Out of 14 crystals of three elements we seek one whose Debye temperature is 257.0 K to within 20.0 K, computing the Debye temperature for one candidate at a time with r2SCAN in the unnamed code.

The following values of mean nearest-neighbour distance come from earlier calculations on the candidates.

```
candidate                  mean nearest-neighbour distance (Å)
HfTi3N2 (Amm2)                                           2.102
Zr2RuC (P6_3/mmc)                                        2.431
SrHfO3 (cubic perovskite)                                2.230
AlCuRu2 (I-4m2)                                          2.633
TiSi3O8 (P2/m)                                           1.795
In4CoPd (P4/mmm)                                         2.687
TiAlAg2 (P4mm)                                           2.796
FeNiPd2 (P4/mmm)                                         2.637
TaNbN2 (Pc)                                              2.211
InAlSb2 (I-42d)                                          2.716
Ga2CdO4 (I-4)                                            1.891
LiTaO3 (R3c)                                             1.936
TaSN (P4/nmm)                                            2.279
NaNbO3 (R-3)                                             1.983
```

In earlier results for crystals of three elements, those with a larger mean nearest-neighbour distance mostly had a lower Debye temperature. This trend is used to decide which candidate to try next. Starting with TaSN, the calculated Debye temperature is 405.4 K. Because the last result exceeds the target, Zr2RuC is taken next for its larger mean nearest-neighbour distance of 2.431 Å. Its result is 426.9 K. With Zr2RuC the value moved away from the target, contrary to the rule of thumb. The mean nearest-neighbour distance evidently does not decide everything, and the search goes on. Since the value is too high, the next crystal should have a larger mean nearest-neighbour distance. The choice is InAlSb2, at 2.716 Å, and it yields 244.0 K. With this the search is complete. This crystal meets the target of 257.0 K within the tolerance.